The question is which of 14 crystals that contain cadmium has a formation energy of −1.027 eV/atom, within 0.050 eV/atom. The formation energy is calculated for one candidate at a time with rVV10 in VASP 6.6.1.

Here is the mean atomic mass of every candidate, which is already available.

<table>
<tr><th>candidate</th><th>mean atomic mass (u)</th></tr>
<tr><td>Zn3CdO4 (R-3m)</td><td>46.6</td></tr>
<tr><td>CdSb4Te7 (P-3m1)</td><td>124.4</td></tr>
<tr><td>CdSn5O6 (Pm)</td><td>66.8</td></tr>
<tr><td>CdGe2Br6 (P-3m1)</td><td>81.9</td></tr>
<tr><td>CdSiTe2Se (R3m)</td><td>94.9</td></tr>
<tr><td>CdPtSb3 (I4mm)</td><td>134.6</td></tr>
<tr><td>CdSnO2 (Cm)</td><td>65.8</td></tr>
<tr><td>CdCoSe2 (P-4m2)</td><td>82.3</td></tr>
<tr><td>CdSnSe2 (P4/mmm)</td><td>97.3</td></tr>
<tr><td>CdFeBr4 (C2/m)</td><td>81.3</td></tr>
<tr><td>Cd5Ge3O8 (Cm)</td><td>56.7</td></tr>
<tr><td>CdPdSb3 (I4mm)</td><td>116.8</td></tr>
<tr><td>CdSnSe2 (P4mm)</td><td>97.3</td></tr>
<tr><td>CdPbO2 (P4mm)</td><td>87.9</td></tr>
</table>

Earlier results show that, for crystals that contain cadmium, those with a higher mean atomic mass mostly have a higher formation energy. The choice of candidates follows this.

For the first calculation I took CdSb4Te7. The result is −0.151 eV/atom. Too high, so the next choice is CdCoSe2, whose mean atomic mass is lower at 82.3 u. The result is −0.009 eV/atom. The rule of thumb fails for CdCoSe2, whose result is further off. The mean atomic mass is only part of the picture, so the search continues. Since the result is too high, I moved to a crystal with a lower mean atomic mass, namely Zn3CdO4 (46.6 u), which gives −1.365 eV/atom. A straight line through the last two results puts the target at a mean atomic mass of about 55.5 u. Of the remaining candidates, Cd5Ge3O8 is closest, at 56.7 u, and it gives −1.034 eV/atom. This crystal matches the target within tolerance, which ends the search.